Matching a target mean nearest-neighbour distance within a set of crystals that contain iridium

Sought: which of 12 crystals that contain iridium has a mean nearest-neighbour distance of 2.7449 Å, within 0.0200 Å. The mean nearest-neighbour distance is calculated with PBE in ABINIT, one candidate at a time.

Each candidate's mean atomic mass is known from the start. The values are as follows.

| candidate | structure | mean atomic mass (u) |
|---|---|---|
| NiIrSi | half-Heusler | 93.00 |
| IrO2 | rutile | 74.74 |
| IrSi | Pnma | 110.15 |
| Ag2AuIr | Pmm2 | 151.23 |
| Pd3Ir | Cu3Au type | 127.87 |
| Co3Ir | Pmm2 | 92.25 |
| IrS2 | rutile | 85.45 |
| PtIrRuW | Pmm2 | 168.05 |
| CoIr | NiAs type | 125.58 |
| TaPtIrW | Pmm2 | 188.02 |
| Al2Ir | P4/mmm | 82.06 |
| AlCoCuIr | F-43m | 85.42 |

Earlier results for crystals that contain iridium show that those with a higher mean atomic mass mostly have a larger mean nearest-neighbour distance. This was used to guide the choice.

The first candidate is Ag2AuIr, with a mean nearest-neighbour distance of 2.8176 Å. Above target, so the next candidate has a lower mean atomic mass: Pd3Ir at 127.87 u, giving 2.7673 Å. A straight line through the last two results puts the target at a mean atomic mass of about 117.47 u. Of those left, IrSi comes nearest (110.15 u) and gives 2.4199 Å. A straight line through the last two points meets the target at a mean atomic mass of about 126.73 u. CoIr is taken as nearest, at 125.58 u, and gives 2.6067 Å. The search is closed with no result. The results and the guiding rule place the mean atomic mass of the wanted crystal between 125.58 u and 127.87 u. None of the candidates not yet tried has a mean atomic mass in that range. The closest was Pd3Ir, with 2.7673 Å.